We look for the share of Sb replaced by As at which Al5InSb6 (Pm) has a density of 4.584 g/cm³, within 0.020 g/cm³, and run LDA calculations in CP2K to find it. A run is possible at 0, 16.7, 66.7, 83.3 and 100 %, and at no setting in between or beyond.

Starting at 0 %, the calculation gives 4.647 g/cm³.

A value that is too high at the outermost setting leaves only one direction open. The search therefore tries 16.7 % next and obtains 4.588 g/cm³.

With this result inside the tolerance, the search is complete.